### Finding the strain along [0001] under uniaxial stress that gives a target density for Ti2GeC (P6_3/mmc)

Question: at what strain along [0001] under uniaxial stress does the density of Ti2GeC (P6_3/mmc) reach 5.62 g/cm³, within 0.01 g/cm³? I answered this with MACE-MPA-0 calculations in MACE. The setting can only take the values -1.5, -0.75, 0, +0.75 and +1.5 %.

First run, at 0 %: 5.60 g/cm³.
The value so far is too low. Since stretching a crystal usually lowers its density, the next setting to try is -0.75 %, which gives 5.62 g/cm³.
That is within the tolerance of the target, so the search stops here after two runs.